## Searching crystals of two elements for a chosen density

The search ran over 12 crystals of two elements, looking for a density of 6.811 g/cm³ within 0.500 g/cm³. Candidates were calculated one after another with PBEsol+D3(BJ)+ATM in GPAW.

The mean atomic mass of every candidate was already known and was listed as follows.

```json
[
  {"candidate": "TiNi", "structure": "CsCl type", "mean atomic mass (u)": 53.28},
  {"candidate": "PtSe2", "structure": "CdI2 type", "mean atomic mass (u)": 117.67},
  {"candidate": "CrN", "structure": "zinc blende", "mean atomic mass (u)": 33.00},
  {"candidate": "Fe3Ge", "structure": "Cu3Au type", "mean atomic mass (u)": 60.04},
  {"candidate": "TiO", "structure": "Pm-3m", "mean atomic mass (u)": 31.93},
  {"candidate": "TaW", "structure": "Cmmm", "mean atomic mass (u)": 182.39},
  {"candidate": "TaRu", "structure": "P4/mmm", "mean atomic mass (u)": 141.01},
  {"candidate": "TiRh3", "structure": "Cu3Au type", "mean atomic mass (u)": 89.15},
  {"candidate": "LiH", "structure": "rock salt", "mean atomic mass (u)": 3.97},
  {"candidate": "KF", "structure": "rock salt", "mean atomic mass (u)": 29.05},
  {"candidate": "BN", "structure": "wurtzite", "mean atomic mass (u)": 12.41},
  {"candidate": "Na2S", "structure": "antifluorite", "mean atomic mass (u)": 26.01}
]
```

Earlier work on crystals of two elements had shown that a higher mean atomic mass mostly meant a higher density, so we chose accordingly. We started with TiO, which gave 4.905 g/cm³. The value was too low. Next came TiNi, a crystal with a higher mean atomic mass (53.28 u), and it gave 6.928 g/cm³. So this crystal was the one, and the search ended.